The task: find among 12 crystals that contain tantalum one whose formation energy is -0.42 eV/atom, within 0.10 eV/atom. I worked through the candidates one at a time with PBE in VASP 6.6.1.

Here is the mean atomic mass of each candidate, known in advance:

| candidate | structure | mean atomic mass (u) |
|---|---|---|
| TiTa2Nb2N5 | R3m | 67 |
| TiTaNi2Si4 | P2/m | 57 |
| Ta4Mn9Co3 | P-6m2 | 87 |
| TaFeO4 | Cmcm | 50 |
| TaVO4 | Cmc2_1 | 49 |
| Ti2Ta2Ni2C | I-4m2 | 84 |
| TiTaCo2Si2 | P2_1/m | 67 |
| Ti4TaCN4 | Imm2 | 44 |
| Hf2TaVSi4 | Pmmm | 88 |
| LaTa2AlO8 | Cm | 55 |
| Ta2W3MoN6 | P3m1 | 91 |
| ScTaO4 | I-4m2 | 48 |

Among crystals that contain tantalum, earlier results suggest that a higher mean atomic mass mostly goes with a higher formation energy. That gave me a way to choose. I began with Ta2W3MoN6 and got -0.28 eV/atom. Since the value is too high, I chose Hf2TaVSi4, with a mean atomic mass of 88 u, which is lower. The result is -0.31 eV/atom. That is too high, so next comes a crystal with a lower mean atomic mass: Ti2Ta2Ni2C, with 84 u. It gives -0.48 eV/atom. This is the crystal I was looking for, and the search ends after three runs.